For Zr3GeO8 (I-42m), we look for the share of Zr replaced by Sn that gives a lattice parameter a of 5.060 Å (within 0.004 Å). Calculations with MACE-MPA-0 in MACE 0.3.16 will tell us. Our choice is limited to 0, 33.3, 66.7 and 100 %. Any other setting is outside what we can compute.

Our starting point is 100 %. There the value is 4.998 Å. The first run sat at the edge of the available settings. Its result was too low, so every remaining candidate lies on one side. We try 66.7 % and get 5.038 Å.

A linear estimate gives about 48 %. We pick 33.3 %, the closest available setting. The run gives 5.063 Å. That is within the tolerance, so the search ends.